At which biaxial strain in the (0001) plane does the mean nearest-neighbour distance of SiC (P6_3mc) come to 1.8943 Å, within 0.0007 Å? Calculations with PBEsol in VASP answer this. Runs are available only at the following settings: -1, 0, +1 and +2 %.

The first run, at 0 %, gives 1.8865 Å. Going to +2 % is the natural next step, because the value is too low and stretching a crystal usually moves its atoms apart. The run at +2 % gives 1.8941 Å. That is within the tolerance, so the search ends here.